For ScGeSnSbSe5 (P3m1), the minimum direct gap should come to 0.794 eV, within 0.006 eV, and the task is to find the biaxial strain in the (0001) plane that does this. Calculations are made with optB88-vdW in CP2K. The crystal structures had been relaxed with rVV10 before these calculations. For reference, the settings that can be run are -2, -1, 0, +1 and +2 %. Values in between cannot be computed directly.

Starting at +2 %, the calculation gives 0.669 eV.
The value from the first run, taken at an end of the range, was too low. The settings left to try all lie on the same side of it. Of these, +1 % is next, with a result of 0.711 eV.
Linearly, the last two runs point to about -1.0 %. The run at -1 %, as close as the settings allow, gives 0.769 eV.
A straight line through the last two runs reaches the target at about -1.9 %. The nearest available setting is -2 %, which gives 0.792 eV.
The target is reached at -2 %, where the value is 0.792 eV. In total, four runs were made.